The goal here is to find, among 14 crystals that contain tantalum, one with a longitudinal speed of sound of 4.82 km/s, within 0.09 km/s. Candidates were calculated one after another with CHGNet 0.3.0 in the chgnet package.

For each candidate the mean atomic mass is already known. It is listed here.

| candidate | structure | mean atomic mass (u) |
|---|---|---|
| TaV3O10 | P1 | 35 |
| BaTaO3 | cubic perovskite | 73 |
| TaNbVMoO8 | Cmm2 | 46 |
| Ta3VO10 | P1 | 54 |
| TiTaO4 | R-3m | 49 |
| Ta3Mo | P4/mmm | 160 |
| TaNb2VO8 | P-1 | 45 |
| TaSO | Cmmm | 76 |
| TaN | WC type | 97 |
| TaWO5 | Amm2 | 64 |
| TaW2O8 | Cmmm | 62 |
| Ta2NbVO8 | Cmm2 | 53 |
| TaSi2 | P6_222 | 79 |
| Li2TaSbO6 | R-3 | 41 |

Earlier results for crystals that contain tantalum show that those with a higher mean atomic mass mostly have a lower longitudinal speed of sound. This guides the choice of the next candidate.

Starting with TaNb2VO8, the calculated longitudinal speed of sound is 5.84 km/s. That is too high, so a crystal with a higher mean atomic mass comes next: TaSi2, with a mean atomic mass of 79 u. It gives 4.60 km/s. A straight-line estimate through the last two results lands at a mean atomic mass of about 73 u. Since BaTaO3, at 73 u, is closest among the rest, it was run next and gave 4.85 km/s. That matches the target of 4.82 km/s, and the search ends with this crystal.